**Biaxial strain in the (010) plane needed to reach a target density in W2MoSi6 (C222)**

The task is to find the biaxial strain in the (010) plane at which W2MoSi6 (C222) has a density of 9.019 g/cm³, to within 0.020 g/cm³. The calculations use PET-OMAD-S in UPET. The data set covers the settings -3, -2, -1 and 0 % and no others.

The first run, at 0 %, gives 8.781 g/cm³.

Because stretching a crystal usually lowers its density, a result that is too low tells us which side to search on. The next run uses -2 % and gives 9.032 g/cm³.

The value is within the tolerance, which completes the search after two runs.

If one interpolates between the calculated points, 9.019 g/cm³ itself would be reached near -1.90 %.